Find the share of Pb replaced by Sn that brings the lattice parameter c of Pb2TeSe (P4/mmm) to 6.125 Å within 0.008 Å. Calculations use LDA in GPAW 26.7.0. We may carry out runs at 0, 25, 50, 75 and 100 % and at no intermediate or additional settings.

Run 1 at 0 %: 6.199 Å. The first run, at the outermost setting, gave a value that is too high. With that, the search can only move in one direction. Next comes 50 %, with a result of 6.129 Å. This falls within the tolerance, which ends the search.